Using rVV10 in the unnamed plane-wave code, we look for the strain along [010] under uniaxial stress that brings the transverse strain of SiSI2 (C2/m) to -0.7 %, allowing a tolerance of 0.2 %. It should be kept in mind that the calculations were restricted to -3, -1.5, +1.5 and +3 %.

The first run, at -3 %, gives 1.7 %. The current value is too high, and the physics offers a clear guide here: a crystal that is stretched in one direction usually shrinks across it. Following this, the search turns to -1.5 %, where the value is 0.8 %. Fitting a straight line to the last two results gives an estimate of about +1.0 %. The nearest available choice is +1.5 %, where the calculation returns -0.7 %. The value falls within the tolerance, and the search stops here, having used three runs.